Target: an effective electron mass of 0.174 mₑ for Ga2SeS (R3m), within 0.003 mₑ. The biaxial strain in the (0001) plane is varied, and each run is calculated with r2SCAN+D3(BJ) in VASP. Only the settings -1, 0, +1 and +2 % are accessible to the calculations.

The first run, at -1 %, gives 0.401 mₑ. With the value of the first run too high at the extreme setting, the search can proceed in one direction only. It continues with 0 %, giving 0.398 mₑ. The last step went the right way but not far enough, so +2 % is next. It gives 0.176 mₑ. This satisfies the target within tolerance, and the search ends.

All runs described above, in the order performed:

```
strain (%),electron mass (mₑ)
-1,0.401
0,0.398
2,0.176
```